Goal: find the pressure at which the minimum direct gap of ScGe2SbTe5 (P3m1) is 0.329 eV, give or take 0.010 eV. The calculations are done with r2SCAN in GPAW. These calculations start from structures that had already been relaxed with r2SCAN+rVV10. Runs can only be done at the following settings: 0, 1, 2 and 3 GPa.

We start at 2 GPa and get 0.259 eV. That is too low, and from one run we cannot tell which way to go, so the second run is at 3 GPa. It gives 0.191 eV.

A linear estimate from the last two runs gives about 1.0 GPa. The nearest setting we can use is 1 GPa, and it gives 0.333 eV. With that, the result is inside the tolerance and no further runs are needed.